The target is a c-axis Drude plasma energy of 3.975 eV for AlCo (CsCl type), with a tolerance of 0.010 eV. The strain along [001] under uniaxial stress is varied between runs, each calculated with r2SCAN in the unnamed plane-wave code. At settings other than -2, -1, +1 and +2 %, no runs could be done.

At -2 %, the first calculation yields 3.773 eV.

The value from the first run is too low, and that run used the extreme setting. Accordingly, the search continues on the one remaining side with -1 %, which gives 3.788 eV.

The change was in the right direction but insufficient, so the setting is moved further to +1 %. This gives 3.871 eV.

Since the result moved toward the target without reaching it, the next run is made further on, at +2 %. It yields 3.972 eV.

Since this value satisfies the tolerance, the search terminates after four runs.

The runs are summarized below in the order in which they were performed.

| strain (%) | c-axis Drude plasma energy (eV) |
|---|---|
| -2 | 3.773 |
| -1 | 3.788 |
| 1 | 3.871 |
| 2 | 3.972 |